The question is which of 16 crystals that contain tin has a mean nearest-neighbour distance of 2.41 Å, within 0.03 Å. The mean nearest-neighbour distance is calculated with PET-OMAD-S in UPET 0.3.1, one candidate at a time.

The mean atomic mass is available for all candidates. The table shows it.

| candidate | structure | mean atomic mass (u) |
|---|---|---|
| SnPb4Te2S3 | I4mm | 129.9 |
| Cd2SnO4 | Imma | 58.2 |
| Li7Sn2 | Cmmm | 31.8 |
| SnPbSe2 | Pmm2 | 121.0 |
| SnPbSeS | C2 | 109.2 |
| YPt2Sn | Heusler | 149.4 |
| Si3Sn | P3 | 50.7 |
| Ge3SnSe4 | Cm | 81.6 |
| Cu2AuSn | Cmcm | 110.7 |
| CaSnPN | R3m | 50.9 |
| Li2InSn | Heusler | 61.9 |
| Ge7Sn | Amm2 | 78.4 |
| ZnCuAgSnTe4 | Aem2 | 108.2 |
| TiSn | WC type | 83.3 |
| ZnBeGeSnP4 | I-4 | 48.7 |
| HfSnO4 | P4/nbm | 60.2 |

Guide for the search: earlier results for crystals that contain tin. In these, the mean nearest-neighbour distance is mostly larger where the mean atomic mass is higher.

First, ZnCuAgSnTe4 is tried. Its mean nearest-neighbour distance is 2.60 Å.

The value lies above the target. So the next candidate should have a lower mean atomic mass. TiSn is chosen, at 83.3 u. Its result is 2.73 Å.

With TiSn, the value moved the wrong way. So the mean atomic mass alone does not decide the outcome. Since the value is too high, Si3Sn follows. Its mean atomic mass of 50.7 u is lower. The calculation gives 2.41 Å.

Its value meets the target of 2.41 Å within the tolerance. The search stops with this crystal.